### Among films that contain zinc, one crystal with the wanted band gap

Here, 12 films that contain zinc are candidates for a band gap of 2.7 eV, with a tolerance of 0.1 eV. Their band gaps are calculated singly with PBEsol, run in GPAW 26.7.0, until one fits. Previous calculations have established the mean nearest-neighbour distance of all the candidates, which are summarised in the table below.

```
candidate	crystal structure	film	mean nearest-neighbour distance (Å)
ZnHgSeS(11-20)	P3m1	4.0 Å	2.34
MgZn3S4(11-20)	P3m1	9.6 Å	2.30
ZnSe(110)	zinc blende	12.0 Å	2.40
MnZn(110)	CsCl type	4.2 Å	2.58
Ba3Zn6As4P2(101)	–	12 Å, P at the surface	2.62
MnZnCdTe3(010)	Imm2	6.6 Å	2.65
ZnS(10-10)	wurtzite	13.1 Å	2.28
TiZn(110)	CsCl type	13.2 Å	2.68
ZnCd3Se3S(010)	Cm	6.2 Å	2.46
ZnP2(100)	Pna2_1	9.2 Å	2.22
Zn3BeSeS3(11-20)	P3m1	7.5 Å	2.21
ZnTe(10-10)	P6_3mc	7.4 Å	2.54
```

The choice of candidates is guided by a trend seen in earlier results for films that contain zinc, in which a larger mean nearest-neighbour distance is mostly accompanied by a smaller band gap. Calculated first, MnZn(110) has a band gap of 0.0 eV. With the value below the target, Zn3BeSeS3(11-20) is chosen for its smaller mean nearest-neighbour distance of 2.21 Å. Its result is 2.7 eV. The result identifies this crystal as the one sought, which concludes the search.